On the biaxial strain in the (0001) plane required for a prescribed density of WMo7N8 (P3m1)

This section determines the biaxial strain in the (0001) plane at which the density of WMo7N8 (P3m1) equals 10.15 g/cm³ to within 0.03 g/cm³, using PBE calculations in Quantum ESPRESSO. Runs can be performed at -4.5, -3, -1.5 and 0 % and at no other settings.

The first run, at 0 %, gives 9.92 g/cm³. The current value is too low. It is known that stretching a crystal usually lowers its density. The search therefore moves to -3 %, which yields 10.34 g/cm³. A linear estimate from the last two runs gives about -1.6 %. Since -1.5 % is the nearest available setting, it is used next, yielding 10.13 g/cm³. The target, 10.15 g/cm³, is thus reached within the tolerance after three runs.